## Selecting from crystals that contain selenium by minimum direct gap

This section searches 13 crystals that contain selenium for one with a minimum direct gap of 1.400 eV, within 0.100 eV, calculating one candidate at a time with MS2 in VASP. Before these calculations, all structures had been relaxed with PBEsol. Below, each candidate appears with its known mean atomic mass.

| candidate | structure | mean atomic mass (u) |
|---|---|---|
| Mg6TeSeS4 | P3m1 | 40.05 |
| ZnCd2SeS2 | I-4m2 | 72.22 |
| Pb5SeS4 | R-3m | 124.32 |
| AlHSe2 | Pnma | 46.48 |
| Ge2TeSe | R-3m | 87.96 |
| BaTiSe3 | P3m1 | 84.42 |
| In2SeS | Pmn2_1 | 85.17 |
| LiIn2CuSe4 | I-4 | 77.00 |
| YAgSeO | R3m | 72.94 |
| Sn4TeSeS2 | Pm | 93.19 |
| CdSe4S | Pmn2_1 | 76.73 |
| Na6Se2ClO8F | Fm-3m | 26.57 |
| As2Se5 | Fdd2 | 77.81 |

Since earlier results for crystals that contain selenium show a smaller minimum direct gap mostly where the mean atomic mass is higher, the candidates are chosen with this in mind.

A first calculation, for Ge2TeSe, yields a minimum direct gap of 0.191 eV.

Since the result is too low, the next candidate has a lower mean atomic mass. ZnCd2SeS2, with 72.22 u, gives 1.416 eV.

With this crystal found, the search is complete after two runs.